For ScHf2Nb (Pmm2) I wanted the biaxial strain in the (001) plane at which the density reaches 9.61 g/cm³, within 0.01 g/cm³. I searched for it with MACE-MPA-0 calculations in MACE. Runs can be done at -1.5, -0.75, 0, +0.75 and +1.5 % and at no other setting.

The search began at −0.75 %, with a result of 9.68 g/cm³. At this point the result was too high. It is known that stretching a crystal usually lowers its density, and that told me which side to search on. The next setting was 0 %, with a result of 9.62 g/cm³. Since this lies within the tolerance, no further runs were needed. The search took two runs in total.